The strain along [100] under uniaxial stress is sought at which the volume per atom of ScAlIn2O6 (Cm) comes to 13.13 Å³, within 0.01 Å³. The volume per atom is calculated with MACE-MPA-0 in MACE 0.3.16. Given: calculations can be carried out at -1, -0.5, 0, +0.5 and +1 % and at no intermediate or further setting.

First run, at 0 %: 13.07 Å³.

The value so far is too low. Since stretching a crystal usually gives it more volume, the next setting is +0.5 %, on the side this indicates. It gives 13.10 Å³.

A straight line through the last two runs reaches the target at about +1.00 %. The nearest available setting is +1 %, which gives 13.13 Å³.

The target is 13.13 Å³, and this result is within the tolerance. Total: three runs.